Searching films with (100) faces that contain nitrogen for a target work function

Target: a work function of 3.55 eV, within 0.07 eV. Candidates: 8 films with (100) faces that contain nitrogen. I calculate them one by one with LDA, in Quantum ESPRESSO.

I start from the mean nearest-neighbour distances calculated earlier for each candidate.

| candidate | crystal structure | film | mean nearest-neighbour distance (Å) |
|---|---|---|---|
| Y2Sc2InN5(100) | C2/m | 18.8 Å | 2.1973 |
| WMoN2(100) | Pnnm | 4.9 Å | 2.0650 |
| P3N5(100) | Imm2 | 6.5 Å | 1.6271 |
| ZrTiN(100) | Pmn2_1 | 4.7 Å | 2.0004 |
| Sc3AlIn2N6(100) | C2/m | 4.7 Å | 2.0711 |
| YSc5N6(100) | C2/m | 4.8 Å | 2.0660 |
| HfTi5N6(100) | C2/m | 9.0 Å | 2.0375 |
| Cu2IN(100) | I-4m2 | 5.3 Å | 1.9629 |

My choice follows earlier results for films with (100) faces that contain nitrogen, in which the work function is mostly smaller where the mean nearest-neighbour distance is larger. First candidate: Y2Sc2InN5(100). Result: 3.36 eV. Too low a result was obtained, and the next candidate, YSc5N6(100), was picked for its smaller mean nearest-neighbour distance of 2.0660 Å. Its result is 3.52 eV. This crystal fits, which ends the search.